The question was which of these 11 crystals that contain cadmium reaches a band gap of 0.88 eV, give or take 0.08 eV. I worked through them one by one with r2SCAN+rVV10 in VASP 6.6.1. The atomic positions and cells were taken from a prior PBEsol relaxation. I already had the mean atomic mass for all of them:

```
candidate,structure,mean atomic mass (u)
CaCd,CsCl type,76.24
MgScGa3CdO8,R3m,37.06
CaCd2SbP,P3m1,83.53
CdRh2Sn,Heusler,109.23
MgCd3Te4,Cm,108.99
Ga2CdTe4,I-4,108.89
ZrCdSb2,R3m,111.79
Cd3TeSeS,Cm,95.98
Ga2CdO4,R3m,45.12
CdGeP2,I-42d,61.75
Cd5Te4Se,R3m,115.14
```

From what we already know about crystals that contain cadmium, a smaller band gap usually comes with a higher mean atomic mass. That guided the next pick.

The first crystal I calculated was MgScGa3CdO8, which gave 2.99 eV.

That was too high. I tried Cd3TeSeS next, with a mean atomic mass of 95.98 u, which is higher, and found 0.94 eV.

That makes this the crystal I was after, matching 0.88 eV closely enough.